The question is at what thickness of a film with (110) faces the band gap of InAs (zinc blende) equals 0.30 eV, give or take 0.06 eV. Each run is a PBE calculation in GPAW 26.7.0. Keep in mind that runs are restricted to 4.4, 8.8, 13.1 and 17.5 Å.

At 13.1 Å, the result is 0.50 eV. The value is above the target. To see which way the setting acts, we try 8.8 Å and get 0.79 eV. The result moved away from the target, so we go to the other side, at 17.5 Å, and get 0.34 eV. This meets the target, and we stop.

Every calculation mentioned above appears below, in running order.

| thickness (Å) | band gap (eV) |
|---|---|
| 13.1 | 0.50 |
| 8.8 | 0.79 |
| 17.5 | 0.34 |